A target Fermi velocity among crystals of space group C2/m

Which of 11 crystals of space group C2/m has a Fermi velocity of 12.80 ×10⁵ m/s, within 0.40 ×10⁵ m/s? The Fermi velocity is calculated with PBEsol in Quantum ESPRESSO 7.5 for one candidate at a time. The table below summarises the volume per atom of the candidates, known from earlier calculations.

```
candidate  volume per atom (Å³)
Bi                         32.3
InSn                       25.8
Au                         17.0
NiPtRu2                    13.1
Co2NiPt                    11.7
CoSi                       10.6
NiPd                       12.6
AgIrRu2                    14.3
AgPt2Ir                    15.1
Pd2RhIr                    14.1
Al3Ni                      13.9
```

Earlier results for crystals of space group C2/m show that those with a larger volume per atom mostly have a higher Fermi velocity, which guides the choice among these candidates.

1. For AgIrRu2, the first candidate, the result is 3.00 ×10⁵ m/s.
2. Next, because the value is too low, comes InSn, whose volume per atom of 25.8 Å³ is larger. Its result is 13.18 ×10⁵ m/s.

The crystal thus meets the target within the tolerance, and the search ended.